Identification of a crystal with the required formation energy among crystals of four elements

Among 8 crystals of four elements, one with a formation energy of -2.37 eV/atom within 0.08 eV/atom is searched for. Each candidate is calculated in turn with PBE using GPAW. The following table gives the mean atomic mass of each candidate, known in advance.

| candidate | structure | mean atomic mass (u) |
|---|---|---|
| ZrTaAlC3 | C2/m | 55.86 |
| Sn4TeSe2S | Pmmm | 99.06 |
| LaLuAl2O6 | I-42m | 46.38 |
| Ce2Al2SiGe | Imm2 | 72.49 |
| Ta2NbMoO8 | P-1 | 56.56 |
| HfTi3Si2Ge2 | Pm | 65.44 |
| VNiIr2Si4 | P4/mmm | 75.80 |
| Sc3ZrGaIn | P3m1 | 68.44 |

Earlier results for crystals of four elements show that those with a higher mean atomic mass mostly have a higher formation energy. This is used to guide the choice of candidates.

LaLuAl2O6 is calculated first, giving -3.19 eV/atom. Since the value is too low, Ta2NbMoO8 is calculated next for its higher mean atomic mass of 56.56 u. The result is -2.40 eV/atom. The search among the crystals ends here, since this one fulfils the condition.